Crystals that contain gallium screened for mean nearest-neighbour distance

Among 9 crystals that contain gallium, one with a mean nearest-neighbour distance of 1.795 Å (tolerance 0.020 Å) is sought. Each candidate is calculated in turn at the r2SCAN level in the unnamed code.

The mean atomic mass of each candidate is already known and is listed below.

| candidate | mean atomic mass (u) |
|---|---|
| AlGa3P4 (P-43m) | 45 |
| GaRu3Ge2 (P-6m2) | 86 |
| YAl6GaO12 (P1) | 26 |
| Sr4Al3GaSi4H4 (P3m1) | 39 |
| Sc3Al3Ga2Ir (P-62m) | 61 |
| Ga6In2As5N3 (Pm) | 67 |
| ScAl2GaN4 (P4/mmm) | 28 |
| GaInAsN (I2_12_12_1) | 68 |
| GaIn7Sb7N (Cm) | 109 |

The selection uses a trend from earlier results for crystals that contain gallium: where the mean atomic mass is higher, the mean nearest-neighbour distance is mostly larger. The search starts with Ga6In2As5N3, which gives 2.158 Å. The result exceeds the target. The next candidate has a lower mean atomic mass: ScAl2GaN4 (28 u), which gives 2.036 Å. Too high. Moving to a lower mean atomic mass, the next run is YAl6GaO12 (mean atomic mass 26 u), with a result of 1.807 Å. This meets the target of 1.795 Å, so the search ends with this crystal after three runs.